Using rev-vdW-DF2 in VASP 6.6.1, we searched for the pressure at which the band gap of InB7N8 (Cmm2) came to 2.361 eV, within 0.004 eV. The only settings at which runs could be carried out were 0, 2, 4 and 8 GPa.

The search began at 0 GPa, with a result of 2.433 eV.

The value from the first run was too high, and that run had been made at one end of the range of settings. This left only settings on one side, and of these 4 GPa was run next, giving 2.364 eV. This met the target of 2.361 eV within the tolerance, so the search was complete.